**How to set the biaxial strain in the (0001) plane so that Lu2O3 (P-3m1) reaches a chosen mean nearest-neighbour distance**

To find the biaxial strain in the (0001) plane that brings the mean nearest-neighbour distance of Lu2O3 (P-3m1) to 2.220 Å (within 0.002 Å), I ran a series of LAK calculations with VASP. For this one, runs can be done at -1.5, -0.75, 0, +0.75 and +1.5 % and nowhere in between.

A first calculation at 0 % comes out at 2.241 Å. At this point the result is too high. The physics helps here: stretching a crystal usually moves its atoms apart. So -1.5 % is the sensible next step, and it returns 2.221 Å. That is within the tolerance, so the search stops here.